For ZnCdSe2 (P3m1), the share of Cd replaced by Mg giving a volume per atom of 25.72 Å³, with a tolerance of 0.07 Å³, was searched for. The calculations were carried out at the PBE level using VASP 6.6.1. No runs can be carried out except at 0, 25, 50, 75 and 100 %.

The first run, at 0 %, gave 26.65 Å³. A value above the target was obtained in the first run, which used a setting at one end of the range. The search is therefore continued on the one remaining side, with 50 %. The result is 25.93 Å³. According to a straight line through the last two runs, the target lies at about 65 %. The closest setting available, 75 %, gave 25.59 Å³. No setting is found that meets the tolerance. The results for the neighbouring settings 50 % and 75 % enclose the target of 25.72 Å³ without reaching it closely enough. The best result, 25.59 Å³, is recorded for 75 %. Linear interpolation gives about 65 % as the point where the target would be met.